# Finding a crystal with a given longitudinal speed of sound among crystals with the rock-salt structure

We are looking for a longitudinal speed of sound of 5.9 km/s, within 0.2 km/s, among 15 crystals with the rock-salt structure. The longitudinal speed of sound is calculated for one crystal at a time, with rev-vdW-DF2 in CP2K.

For every candidate the mean atomic mass is already known. Here it is:

```
candidate  mean atomic mass (u)
InN                        64.4
GaN                        41.9
RbF                        52.2
CaTe                       83.8
CdO                        64.2
KF                         29.0
ScN                        29.5
NaH                        12.0
NbN                        53.5
BaTe                      132.5
HfN                        96.2
SrTe                      107.6
CdS                        72.2
PbTe                      167.4
ZrN                        52.6
```

To choose the next candidate, we use a trend from earlier results for crystals with the rock-salt structure: where the mean atomic mass is higher, the longitudinal speed of sound is mostly lower.

Starting with CdS, we get 4.6 km/s.

Being below the target, the result points to a lower mean atomic mass. For GaN (mean atomic mass 41.9 u), the calculation gave 7.5 km/s.

From the last two results, a straight line points to a mean atomic mass of about 58.6 u. Among those left, NbN is closest with 53.5 u. The calculation gives 7.7 km/s.

The value for NbN went the wrong way. This shows that the mean atomic mass is only a rough guide. Since the result exceeds the target, the next candidate has a higher mean atomic mass. This is InN (64.4 u), which gives 5.9 km/s.

That matches the target of 5.9 km/s, so the search ends with this crystal.